Of 10 crystals that contain silver, one was sought with a density of 15.4 g/cm³, within 0.5 g/cm³. The density was calculated candidate by candidate, using PBE in VASP. The mean atomic mass of each candidate was already known:

```
candidate,mean atomic mass (u)
InAg2 (P6/mmm),110.2
AgSi2 (Cmmm),54.7
Cu3AgPd4Pt2Ir2 (Cm),124.9
AgIr2 (P6/mmm),164.1
Ca2AgF (P-3m1),51.8
Ag3SF (Pm-3m),74.9
Ag2HgSiSe4 (I-4),95.0
AgOs4 (Im-3m),173.8
Ag2SiAs2 (P6/mmm),78.7
BeAg2F6 (Fm-3m),37.6
```

Earlier results for crystals that contain silver showed that those with a higher mean atomic mass mostly had a higher density. This guided the choice of candidates.

The first crystal calculated was Ag2SiAs2, with a result of 4.5 g/cm³.

Below target, so the search went to AgOs4, whose mean atomic mass of 173.8 u is higher. Result: 15.6 g/cm³.

That matched the target of 15.4 g/cm³ within the tolerance, and the search among crystals stopped here.